Among 10 crystals of three elements, one with a mean nearest-neighbour distance of 2.9260 Å, within 0.0200 Å, is sought. Candidates are calculated one at a time with HISS in the unnamed plane-wave code. The table gives the mean atomic mass, already known, for every candidate.

```json
[
  {"candidate": "Nb5C2N3", "structure": "P-6m2", "mean atomic mass (u)": 53},
  {"candidate": "Nb5Co4W", "structure": "P4/mmm", "mean atomic mass (u)": 88},
  {"candidate": "CdSiP2", "structure": "I-42d", "mean atomic mass (u)": 51},
  {"candidate": "Cu4AuSn", "structure": "C2", "mean atomic mass (u)": 95},
  {"candidate": "LiCo2Ge", "structure": "Heusler", "mean atomic mass (u)": 49},
  {"candidate": "LaSbO3", "structure": "R3m", "mean atomic mass (u)": 62},
  {"candidate": "Al2RhIr", "structure": "Heusler", "mean atomic mass (u)": 87},
  {"candidate": "SnPb3S4", "structure": "C2/m", "mean atomic mass (u)": 109},
  {"candidate": "ZnGeO3", "structure": "R3c", "mean atomic mass (u)": 37},
  {"candidate": "TiNiGe", "structure": "half-Heusler", "mean atomic mass (u)": 60}
]
```

The choice rests on earlier results for crystals of three elements, in which a higher mean atomic mass mostly comes with a larger mean nearest-neighbour distance.

First up is Nb5Co4W, with a result of 2.6436 Å.

Since the value is too low, SnPb3S4 follows, with its higher mean atomic mass of 109 u. The result is 2.9316 Å.

This crystal is the one that was looked for, so the search ends here.